Finding the pressure that gives Si3GeO8 (Fmm2) a chosen volume per atom

The volume per atom of Si3GeO8 (Fmm2) is to be brought to 17.5 Å³, within 0.1 Å³, by choosing the pressure. r2SCAN calculations in VASP 6.6.1 are used. Calculations are available only at 0, 3, 6 and 12 GPa.

At 0 GPa, the first result is 18.3 Å³. The result so far was too high. Since pressure lowers the volume per atom, the next run used 3 GPa. It gave 17.9 Å³. By a linear estimate, the target lies at about 6.0 GPa. The run is made at 6 GPa, the nearest possible setting. It yields 17.5 Å³. This is close enough to the target. The search took three runs in all.